We determine the biaxial strain in the (010) plane at which the strain normal to the plane of NiPtSi2 (Pmc2_1) reaches 0.94 %, within 0.20 %, using PET-OMat-S calculations in UPET. Calculations are available only at -2, -1, +1 and +2 %.

Starting at +2 %, we obtain -2.04 %. The value so far is too low. Since a crystal that is stretched in a plane usually gets thinner across it, the next run used +1 %, which gave -1.05 %. Drawing a straight line through the last two results gives about -1.0 % for the target. At -1 %, the nearest setting available, the result is 0.97 %. This result lies within the tolerance, which ends the search after three runs.

All runs are collected in the table below, in the order of execution.

| strain (%) | normal strain (%) |
|---|---|
| 2 | -2.04 |
| 1 | -1.05 |
| -1 | 0.97 |